Among 11 crystals that contain manganese, a crystal with a maximum atomic spin moment of 3.62 μB, within 0.10 μB, was sought. Candidates were calculated one after another with PBE in VASP. The volume per atom of each candidate was known from earlier calculations and is listed in the table below.

```
candidate                 volume per atom (Å³)
Mn2Au2P (Cccm)                           16.57
Mn2AsP (Pmc2_1)                          13.11
K4MnZnTe4 (I222)                         37.02
MnCo4Pd2Pt (Pmmm)                        13.10
La3MnBi5 (P6_3/mcm)                      30.29
MnCoSb4 (P2/m)                           21.31
Ta3Mn2C (P4_132)                         14.29
Mn4Pd7Ge6 (Im-3m)                        16.07
Li2Mn3C2 (Pbam)                           9.09
MnFe4Ni3Pd2 (P4mm)                       12.57
KMnF3 (cubic perovskite)                 15.34
```

Earlier results for crystals that contain manganese had shown that those with a larger volume per atom mostly had a larger maximum atomic spin moment. This guided the choice of candidates. The first candidate was MnCoSb4, with a maximum atomic spin moment of 2.39 μB. This was too low, so a crystal with a larger volume per atom came next: La3MnBi5, with 30.29 Å³. It gave 3.65 μB. This crystal was the one sought, and no further candidates were examined.